Which of these 11 crystals of 5 elements has a band gap of 1.6 eV, within 0.1 eV? We'll check them one by one, using PBE in CP2K 2026.2.

Here is what earlier calculations give for the mean nearest-neighbour distance of each candidate.

| candidate | mean nearest-neighbour distance (Å) |
|---|---|
| ZrHfGeSnO8 (Pm) | 2.02 |
| ZrHfTi2Pb4O12 (Imm2) | 2.05 |
| SrZr2Nb2Pb2O12 (R-3m) | 2.16 |
| Zr3HfNb2C3N3 (P31m) | 2.26 |
| LaLuY2N3F3 (Pm) | 2.30 |
| AlGaIn4As5P (Cm) | 2.57 |
| NaLiTaNbO6 (C2) | 2.00 |
| Ga4Tl4TeSe6S (Amm2) | 2.66 |
| ScGe2Sb3Te4Se4 (C222) | 2.87 |
| Nb4Zn2Al6AgSi3 (Pmm2) | 2.65 |
| BaSrZrTiO6 (I-4) | 2.17 |

In crystals of 5 elements, earlier results link the two the other way round. A larger mean nearest-neighbour distance mostly means a smaller band gap. We let that steer the choice. The first run is Nb4Zn2Al6AgSi3, and it gives 0.0 eV. That's below the target. We go for a smaller mean nearest-neighbour distance: Zr3HfNb2C3N3, with 2.26 Å. Result: 0.0 eV. The value is too low, so we move to a smaller mean nearest-neighbour distance. We take ZrHfGeSnO8 (2.02 Å) and get 1.6 eV. That is within the tolerance of the target. So we have found it, after three runs.